Tuning the density of LiFeF4 (I4_1/amd) by pressure

The target is a density of 3.66 g/cm³ for LiFeF4 (I4_1/amd), with a tolerance of 0.02 g/cm³. We vary the pressure and compute each setting with PBE in Quantum ESPRESSO 7.5. We restrict the calculations to the settings 0, 2.5, 5 and 7.5 GPa, since the setup admits no others.

We start at 0 GPa and obtain 3.28 g/cm³.

So far the value is too low. We know that pressure raises the density. The next run therefore uses 2.5 GPa and returns 3.43 g/cm³.

A straight line through the last two runs reaches the target at about 6.3 GPa. The nearest available setting is 7.5 GPa, and it gives 3.65 g/cm³.

The value falls within the tolerance. We stop the search.